# Finding the pressure that gives LiTaO3 (R-3c) a wanted change in volume per atom

At which pressure does the change in volume per atom of LiTaO3 (R-3c) reach -7.8 %, within 0.3 %? We answer this with PBEsol calculations in VASP. Keep in mind that runs can be done at 4, 8, 12 and 16 GPa and nowhere in between.

At 8 GPa, the first result is -4.4 %. Too high. To learn which way to move, we run a second time at 12 GPa and get -6.2 %. Draw a straight line through the last two results: it hits the target near 15.6 GPa. The nearest setting we can use is 16 GPa, and it gives -7.9 %. That is close enough to -7.8 %, so we stop.